## Finding a crystal with the wanted volume per atom among crystals that contain germanium

We search 13 crystals that contain germanium for one with a volume per atom of 12.6 Å³, within 0.6 Å³, and calculate each candidate in turn with PBEsol in GPAW. The following table gives the mean atomic mass, known in advance, for each candidate.

```
candidate	mean atomic mass (u)
SiGePb4C2 (Pm)	119.19
TiIrGe2 (Pmn2_1)	96.34
Si3Ge6SnPb2 (Cm)	87.76
CoPdSiGe (Pm)	66.52
GeSnO4 (Pmmm)	42.56
Zr4Ni4Si3Ge (Pm)	63.05
CoPtSiGe (Pmc2_1)	88.68
GeTe (R3m)	100.11
Ti3WSi2Ge2 (Pm)	66.11
TiGeO3 (R-3)	33.70
In2CdGeSb4 (I-42m)	112.72
Ge3SnTe4 (Cm)	105.88
TiGeO4 (P6_3)	30.75
```

Earlier results for crystals that contain germanium show that those with a higher mean atomic mass mostly have a larger volume per atom. We use this to guide the choice.

First comes Ge3SnTe4, with a result of 27.2 Å³. Too high, so we pick GeSnO4, with a lower mean atomic mass of 42.56 u, and get 10.9 Å³. Too low, so we pick Zr4Ni4Si3Ge, with a higher mean atomic mass of 63.05 u, and get 14.8 Å³. This search finds no match. Going by the results and the rule that guides the search, the wanted mean atomic mass lies between 42.56 u and 63.05 u. None of the candidates we have not yet tried fall in that window. The best result remains GeSnO4's, at 10.9 Å³.